The density of Sr2NbRuO6 (P4/mmm) should come to 5.792 g/cm³, within 0.010 g/cm³. The biaxial strain in the (110) plane that achieves this is sought with SevenNet-0 in SevenNet 0.13.0. At -1.6, -0.8, 0, +0.8 and +1.6 % a run is possible, and at no other setting.

Run one: 0 %, giving 5.837 g/cm³. Because stretching a crystal usually lowers its density, a value that is too high calls for a move toward +1.6 %. There the result is 5.743 g/cm³. The last two results, joined by a straight line, point to about +0.77 %. At +0.8 %, the closest setting, the value is 5.790 g/cm³. Close enough to 5.792 g/cm³. The search stops after three runs.